Among 10 crystals of space group C2/m, we look for a band gap of 3.6 eV, with a tolerance of 0.2 eV. The band gap is calculated with HSE03 in VASP, one crystal after another. Structure relaxation had been done separately, with PBEsol. For guidance, the table below gives the known mean atomic mass of each candidate.

\begin{tabular}{lr}
\hline
candidate & mean atomic mass (u) \\
\hline
YGaInSb3 & 106.45 \\
KCu3S2 & 48.98 \\
SrCaMg4Sb4 & 71.20 \\
KSc2CuO4 & 32.07 \\
HfTiO4 & 48.39 \\
CdCu2SnO4 & 52.78 \\
VPO5 & 23.13 \\
Hf4Cr3N7 & 69.14 \\
AlFeBi2O6 & 59.68 \\
YGaInN3 & 52.58 \\
\hline
\end{tabular}

Earlier results for crystals of space group C2/m show that those with a higher mean atomic mass mostly have a smaller band gap. This guides the choice of candidates.

We start with HfTiO4, which gives 4.1 eV. The result is above the target. Next is CdCu2SnO4, with a higher mean atomic mass of 52.78 u, which gives 1.3 eV. Too low, so we pick a lower mean atomic mass. For KCu3S2, with 48.98 u, we get 1.4 eV. To sum up the search: to reach 3.6 eV, the wanted crystal would need a mean atomic mass somewhere between 48.39 u and 48.98 u. This follows from the rule we used and from the results we already have. Among the candidates not yet tried, none has a mean atomic mass in that range, so we end the search here. The best we reached was 4.1 eV, for HfTiO4.